This section searches for the biaxial strain in its plane that gives HfTeSe (single layer) a film height of 3.25 Å, with a tolerance of 0.01 Å. All runs use PBE, as implemented in Quantum ESPRESSO 7.5. Calculations are available only at 0, +1.2, +2.4 and +4.8 %.

The first run, at 0 %, gives 3.33 Å. Settings on only one side remain after the first run, at an extreme setting, returned a value that is too high. Running +2.4 % next gives 3.25 Å. This meets the target of 3.25 Å within the tolerance, and no further runs are needed.